We search 13 crystals of space group R3m for a minimum optical phonon frequency of 32.68 cm⁻¹, within 1.00 cm⁻¹, calculating one candidate at a time with GFN1-xTB in tblite.

For every candidate, the mean atomic mass is known in advance:

| candidate | mean atomic mass (u) |
|---|---|
| Ga2In5As3P4 | 75.87 |
| Al2In3As3P2 | 68.51 |
| Al4In3As3P4 | 57.22 |
| AlIn4P5 | 64.11 |
| Si5SnC4 | 30.72 |
| Al4GaAs4P | 50.83 |
| Al2Ga5As5P2 | 59.94 |
| InB3P4 | 33.89 |
| AlGa4As4P | 63.65 |
| Si5Sn3 | 62.07 |
| Al4GaAs5 | 55.23 |
| Ge4Sn5C | 89.61 |
| SiGe4Sn5 | 91.22 |

Among crystals of space group R3m, a higher mean atomic mass has mostly gone with a lower minimum optical phonon frequency in earlier results, and the search uses this.

First comes Al4In3As3P4, whose minimum optical phonon frequency is 10.81 cm⁻¹. Since the value falls short of the target, InB3P4 follows, with a lower mean atomic mass of 33.89 u. It yields 32.67 cm⁻¹. With a value this close to the target of 32.68 cm⁻¹, this crystal is the answer, found after two runs.